Calculations with SevenNet-0+D3(BJ) in SevenNet 0.13.0 are carried out at several values of the biaxial strain in the (010) plane until the density of BiSbTe2Se (P2_1/m) lies within 0.009 g/cm³ of 7.156 g/cm³. Calculations are available at the following settings only: 0, +0.8, +1.6 and +2.4 %.

The initial run is made at +1.6 % and gives 7.036 g/cm³.
The search has so far produced a value that is too low. Because stretching a crystal usually lowers its density, it proceeds to +0.8 %, where the result is 7.095 g/cm³.
A linear estimate from the last two results places the target near -0.03 %. The closest setting that can be used is 0 %, which yields 7.153 g/cm³.
This falls within the tolerance of the target, so the search ends.

Table of runs, in order of execution:

| strain (%) | density (g/cm³) |
|---|---|
| 1.6 | 7.036 |
| 0.8 | 7.095 |
| 0 | 7.153 |